The aim is to find the share of Se replaced by S for which NbPSe (Immm) has a lattice parameter a of 5.862 Å, to within 0.006 Å. Calculations with PBEsol, carried out in GPAW 26.7.0, serve this purpose. Only the settings 0, 25, 50, 75 and 100 % are accessible to calculation.

The search begins at 100 %, where the result is 5.787 Å. The search began at the edge of the range of settings, where the computed value proved too low. All remaining candidates lie on a single side, and among them 75 % is examined next, with a result of 5.823 Å. The last two runs, joined by a straight line, indicate the target at roughly 48 %. The closest setting that can be used is 50 %, where the result is 5.851 Å. The last step went in the right direction but not far enough. The next run is therefore made at 0 %, further along, and gives 5.902 Å. The target lies between the results at 0 % and 50 %. The next run is therefore made at 25 %, between these two settings, and gives 5.881 Å. The search ends without a setting that meets the tolerance. The target of 5.862 Å falls between the values obtained for 25 % and 50 %, two neighbouring settings, and the nearer result is that of 50 %, namely 5.851 Å. Interpolating linearly between them gives an estimate of about 41 %.